## Picking out one of the crystals of space group Pmmm by its transverse speed of sound

Here we search 10 crystals of space group Pmmm for one whose transverse speed of sound comes to 2.57 km/s within 0.04 km/s. Calculations with PET-OMat-S in UPET are run for one candidate at a time.

Earlier calculations already give the volume per atom of each candidate, as listed in the following table.

\begin{tabular}{lr}
\hline
candidate & volume per atom (Å³) \\
\hline
HfTaGa4 & 17.3 \\
MnFe2Co2Ni7 & 11.1 \\
Ta2Ni3Ru3 & 13.6 \\
Zr2NbMoB8 & 9.7 \\
CoNiPtRu & 12.9 \\
Fe2Ni4PdPt & 12.4 \\
FeCoPt2 & 13.1 \\
CoPdPtW & 14.3 \\
TiCoRuMo & 14.0 \\
MnPd2Ru & 14.6 \\
\hline
\end{tabular}

For crystals of space group Pmmm, earlier results show that the volume per atom and the transverse speed of sound mostly move in opposite directions, so that a larger volume per atom goes with a lower transverse speed of sound. We used this trend to pick the next candidate.

The first candidate is Zr2NbMoB8, and its transverse speed of sound comes out as 5.52 km/s. The result is above the target. Following the rule of thumb, we turn to a larger volume per atom and try HfTaGa4 (17.3 Å³), which gives 2.30 km/s. That lies below the target, so we move to CoPdPtW, which has a smaller volume per atom of 14.3 Å³. The calculation gives 2.57 km/s. This crystal fulfils the target of 2.57 km/s. It is the one we were looking for, found after three runs.